The task was to find the strain along [001] under uniaxial stress that brought the density of ZrTa2 (I4/mmm) to 13.04 g/cm³, within 0.01 g/cm³. Calculations were done with PBEsol in VASP 6.6.1. The search was limited to the settings for which runs were possible, namely -3, -1.5, 0, +1.5 and +3 %.

At 0 %, the first result was 13.08 g/cm³.

The value was too high. Since stretching a crystal usually lowers its density, the next run used +1.5 %, which gave 13.03 g/cm³.

The value was within the tolerance, which ended the search.

By interpolation, the setting for exactly 13.04 g/cm³ was about +1.20 %.